We search 10 crystals that contain nickel for one with a longitudinal speed of sound of 4.84 km/s to within 0.05 km/s. Candidates are calculated one after another using MACE-MPA-0 in MACE 0.3.16.

Each candidate's mean atomic mass is available beforehand and is shown below.

| candidate | mean atomic mass (u) |
|---|---|
| Ni4Pt4Si5Ge3 (Pm) | 85.84 |
| NiRuSi4 (R-3m) | 45.35 |
| MnFeNiPt (R3m) | 91.14 |
| YZnNi4 (Cmmm) | 64.84 |
| NiPt2IrSi4 (Pm) | 94.18 |
| AlNiWMo (F-43m) | 91.37 |
| Al2NiRh (P4/mmm) | 53.89 |
| NiPdIr2SiGe3 (Pm) | 99.44 |
| CoNi4Cu (Cm) | 59.54 |
| Co3Ni3N2 (P321) | 47.61 |

Earlier results for crystals that contain nickel show a tendency for the longitudinal speed of sound to be lower when the mean atomic mass is higher. This is used to guide the selection. A first calculation for YZnNi4 yields 5.28 km/s. With the result above the target, we continue with MnFeNiPt, whose mean atomic mass is higher at 91.14 u. It gives 4.27 km/s. Because this is too low, the search moves to Ni4Pt4Si5Ge3, a crystal with a lower mean atomic mass of 85.84 u. Its result is 4.88 km/s. The search thus ends with this crystal, which meets the target within the tolerance.